The pressure at which the lattice parameter c of Li4Cd2GeSnS8 (Pm) attains 6.8510 Å, within 0.0070 Å, was located by means of r2SCAN calculations in the unnamed code. Runs are available at 0, 0.5, 1 and 2 GPa and at no other settings.

At 0 GPa, the initial run gave a value of 6.9241 Å.
It is known that pressure usually shortens the lattice parameters. With the current value too high, the search moved to 1 GPa, where the result was 6.8504 Å.
The result is within the tolerance, and no further runs were needed. In total the search took two runs.
Interpolating the results, a value of exactly 6.8510 Å would be expected at approximately 0.992 GPa.